## The mean nearest-neighbour distance of ZnCd3Te2Se2 (Pm) and the biaxial strain in the (001) plane needed to hit the target

I wanted to find the biaxial strain in the (001) plane at which ZnCd3Te2Se2 (Pm) has a mean nearest-neighbour distance of 2.572 Å (tolerance 0.001 Å), so I ran VASP with PBEsol at several settings. Any run I do has to be at one of -2.25, -1.5, -0.75 and 0 %, as no other settings are possible.

At −1.5 %, the first result was 2.579 Å.

The last result was too high, and since stretching a crystal usually moves its atoms apart, −2.25 % was the sensible next setting. That run gave 2.572 Å.

This meets the target of 2.572 Å within the tolerance, and I ended the search after two runs.